Finding the number of layers that gives WMoSe4 (Pmmn) a target minimum direct gap

We want to find the number of layers at which WMoSe4 (Pmmn) has a minimum direct gap of 1.595 eV, to within 0.009 eV, using r2SCAN+D3(BJ)-ATM in the unnamed plane-wave code. The settings open to us are 1, 2, 3 and 5 layers, and no runs are possible in between.

A first run at 5 layers comes out at 1.421 eV. The first run used the setting at the very end of the range, and its result came out too low. That leaves only the settings on one side of it, so the next run used 3 layers, which gave 1.473 eV. The change was in the right direction but not large enough, so the next run at 1 layer goes further and gives 1.592 eV. The result is within the tolerance, which completes the search after three runs.

The runs discussed so far are summarised below, from first to last.

| layers | minimum direct gap (eV) |
|---|---|
| 5 | 1.421 |
| 3 | 1.473 |
| 1 | 1.592 |